Search among 15 crystals of space group I4/mmm for a longitudinal speed of sound of 7.3 km/s (tolerance 0.2 km/s). Each candidate run separately, r2SCAN in GPAW. Known mean atomic mass for all candidates:

```
candidate  mean atomic mass (u)
NbP2                         52
Li2NiH4                      11
WSi2                         80
BaCu2Se2                     84
C                            12
Al2Ru                        52
CoGe2                        68
NbAs2                        81
Si                           28
Au                          197
BaLi2Se2                     62
MoSi2                        51
TiH2                         17
NbGe2                        79
NbSi2                        50
```

Previous results for crystals of space group I4/mmm: higher mean atomic mass, mostly lower longitudinal speed of sound. Used to order the candidates.

1. MoSi2 first. Result 8.7 km/s.
2. Above target, so higher mean atomic mass next: CoGe2, mean atomic mass 68 u, gives 4.8 km/s.
3. Below target, so lower mean atomic mass next: NbP2, mean atomic mass 52 u, gives 7.2 km/s.

Result for NbP2: 7.2 km/s. Within tolerance. Search ends.